Screening crystals that contain aluminium for a specified effective electron mass

The effective electron mass of 10 crystals that contain aluminium is calculated one candidate at a time, with PBE in GPAW 26.7.0, until one reaches 0.47 mₑ within 0.02 mₑ.

Values of the minimum direct gap, taken from earlier calculations, are listed for all candidates.

```
candidate   structure  minimum direct gap (eV)
Al8AsP7            R3                      0.9
AlB2N3          I-4m2                      3.6
CsAlTeSe         Fmmm                      2.3
AlB3N4          P-4m2                      3.5
Al2Te3             R3                      0.6
AlGa4As5           Cm                      0.5
AlIn2AsP2       I-4m2                      0.7
Al2InSbAs2      I-4m2                      0.5
AlPO4          P3_221                      5.6
ScAlO3            R-3                      4.5
```

For crystals that contain aluminium, earlier results link a larger minimum direct gap to a larger effective electron mass in most cases. The choice follows this rule.

Al8AsP7 is calculated first and gives 0.16 mₑ.

The value falls short of the target, so the next candidate has a larger minimum direct gap. CsAlTeSe, at 2.3 eV, gives 0.46 mₑ.

That is close enough to the target, and this crystal is the one looked for.